Using PBE+D3(BJ) in CP2K 2026.2, the electron affinity of 12 films with (11-20) faces is calculated one at a time until one comes to 4.5 eV, within 0.1 eV. I should mention that the geometries were relaxed with PBEsol before these calculations were done. For reference, these are the band gaps of the candidates, known from earlier calculations:

```
candidate	crystal structure	film	band gap (eV)
Mg5Zn3Cu2O10(11-20)	–	8 Å, Cu at the surface	1.3
Mg2AsI(11-20)	R3m	6.6 Å	1.5
AlBN2(11-20)	P3m1	8.6 Å	2.7
NaSbTeSe(11-20)	R3m	4.2 Å	1.6
GaCuO2(11-20)	P6_3/mmc	4.5 Å	0.6
Zn2SeS(11-20)	R3m	5.8 Å	2.2
NaLiCl2(11-20)	R-3m	7.5 Å	4.8
SiC3(11-20)	R3m	5.6 Å	0.4
InCuSe2(11-20)	P3m1	6.1 Å	0.6
In2SbP(11-20)	R3m	8.8 Å	1.0
Hg2SeS(11-20)	P3m1	4.3 Å	1.5
LaZnAgAs2(11-20)	P3m1	8.6 Å	0.7
```

What helps here is that, for films with (11-20) faces, earlier results show a larger band gap mostly going with a smaller electron affinity. I picked candidates on that basis. The first candidate was AlBN2(11-20), with an electron affinity of 2.4 eV. That is too low, so the next candidate has a smaller band gap: SiC3(11-20), with 0.4 eV. It gave 4.5 eV. That matches the target of 4.5 eV within the tolerance, so this is the crystal I was looking for. It took two runs to find it.